**Finding the biaxial strain in the (0001) plane that gives Mg3Sb2 (P-3m1) the wanted volume per atom**

Let's find which biaxial strain in the (0001) plane brings the volume per atom of Mg3Sb2 (P-3m1) to 27.38 Å³, within 0.10 Å³. The calculations use r2SCAN in VASP 6.6.1. The set of possible runs is limited to -3, -1.5, 0, +1.5 and +3 %.

So first we try −1.5 %. That gives 25.58 Å³. The current value is too low. It is known that stretching a crystal usually gives it more volume. Following that, the next setting is +1.5 %, with a result of 26.75 Å³. If we draw a straight line through the last two runs, it reaches the target at about +3.1 %. The nearest setting we can use is +3 %, and that gives 27.34 Å³. This is close enough to the target of 27.38 Å³, and we can stop.